## Selection among crystals of space group P6_3mc by minimum direct gap

Calculations with HSE06 in the unnamed plane-wave code, performed for one candidate at a time, were used to find which of 12 crystals of space group P6_3mc has a minimum direct gap of 1.19 eV, within 0.20 eV. Structural relaxation had been carried out beforehand with PBE. The mean atomic mass of each candidate is already known and listed below.

```
candidate	mean atomic mass (u)
AlIn2N3	49.8
ZrSiC2	35.8
ZnO	40.7
AlGa2N3	34.7
CdO	64.2
ZnS	48.7
Li6MgO4	11.8
ScGa2N3	37.7
SnC	65.4
MgO	20.2
HfSiC2	57.6
Ga2InN3	49.4
```

The choice of the next candidate was based on earlier results for crystals of space group P6_3mc, in which a higher mean atomic mass mostly accompanies a smaller minimum direct gap.

1. With AlIn2N3 as the first candidate, the minimum direct gap is 1.40 eV.
2. With the value above the target, we turned to HfSiC2, whose mean atomic mass is higher at 57.6 u, giving 1.74 eV.
3. For HfSiC2, the value departs from the target despite the rule of thumb, showing that the mean atomic mass is not all that matters. We proceeded with the search. Next, CdO was chosen for its higher mean atomic mass of 64.2 u, since the previous value was too high. It yields 1.02 eV.

With this result within the tolerance, the crystal meets the target of 1.19 eV, and no further candidates were examined.